## Matching a set mean nearest-neighbour distance among crystals that contain calcium

The task is to find, among 10 crystals that contain calcium, one whose mean nearest-neighbour distance is 2.1513 Å within 0.0300 Å. Calculations use MACE-MPA-0 in MACE, one crystal at a time. The table gives the known mean atomic mass for every candidate.

```
candidate   structure  mean atomic mass (u)
BaCaHf2O6      P4/mmm                 63.04
KCa4AsO3        P-6m2                 35.81
CaLa2SiO6         R-3                 44.20
BaCaTi2O6       Fm-3m                 36.91
Ba3CaTa2O9   P6_3/mmc                 63.86
Ca3BiAs2P       P-6m2                 72.86
CaZn6CdS8       P-42m                 50.08
CaPt3O6          Cmmm                 72.13
BaCaC2O6         R-3m                 29.74
CaTaFe4         F-43m                 74.07
```

Guide for crystals that contain calcium, from earlier results: a higher mean atomic mass mostly comes with a larger mean nearest-neighbour distance. First: CaZn6CdS8, with a mean nearest-neighbour distance of 2.4099 Å. Above the target. A lower mean atomic mass is tried with BaCaTi2O6 (36.91 u), which gives 2.1466 Å. This is the crystal the search was for, and no further candidate is checked.